**Target mean nearest-neighbour distance of ZrNbNi2 (Pm): scan in strain along [010] under uniaxial stress**

This section finds the strain along [010] under uniaxial stress giving ZrNbNi2 (Pm) a mean nearest-neighbour distance of 2.528 Å, within 0.002 Å, using PBEsol calculations in VASP. The permitted settings are -3.6, -2.4, -1.2 and 0 %. No other values can be requested.

At -1.2 %, the first calculation yields 2.539 Å. -3.6 % is chosen next. The value so far is too high, and stretching a crystal usually moves its atoms apart. The run with -3.6 % gives 2.516 Å. Fitting a straight line to the last two results puts the target near -2.3 %. The run at -2.4 %, the closest available setting, gives 2.527 Å. This is within the tolerance, and the search ends.